We look for the biaxial strain in the (001) plane that brings the density of TiW (Cmmm) to 11.55 g/cm³ (tolerance 0.02 g/cm³), using revPBE in SIESTA. Runs are possible only at -2, -1, 0, +1 and +2 %.

Starting at 0 %, the calculation returns 11.71 g/cm³. Because stretching a crystal usually lowers its density, a value that is too high calls for a step toward +2 %. That run yields 11.51 g/cm³. With the target between the values at 0 % and +2 %, the next setting is +1 %, between the two. It yields 11.61 g/cm³. The target, 11.55 g/cm³, falls between two neighbouring settings, +1 % and +2 %. Neither result lies within the tolerance, so no setting fits. +2 % comes nearest with 11.51 g/cm³. By linear interpolation, the target corresponds to about +1.6 %.